I looked for the share of Te replaced by Se at which the mean nearest-neighbour distance of BeTe (zinc blende) hits 2.2696 Å (tolerance 0.0100 Å), using PBEsol in GPAW. Runs are only available at 0, 25, 50, 75 and 100 %.

At 25 % the result is 2.3297 Å. That is too high, and one run doesn't tell which way to go, so I tried 0 %: 2.4290 Å. The last two runs, joined by a straight line, put the target near 40 %. The closest available, 50 %, gives 2.2994 Å. Correct direction, too small a step. Next run at 75 %: 2.2650 Å. This is within the tolerance, and the search is done.